The pressure at which InCuC2O6 (R-3) reaches a target minimum direct gap

I looked for the pressure at which the minimum direct gap of InCuC2O6 (R-3) reaches 0.323 eV, within 0.004 eV, by calculating it with PBEsol in VASP. Only 0, 1.5, 3 and 4.5 GPa can be used as settings.

A first run at 0 GPa results in 0.295 eV. The value from the first run, taken at an end of the range, was too low. The settings left to try all lie on the same side of it. Of these, 1.5 GPa is next, with a result of 0.324 eV. The value is within the tolerance, so the search was complete after two runs. An interpolation between the runs places exactly 0.323 eV at about 1.45 GPa.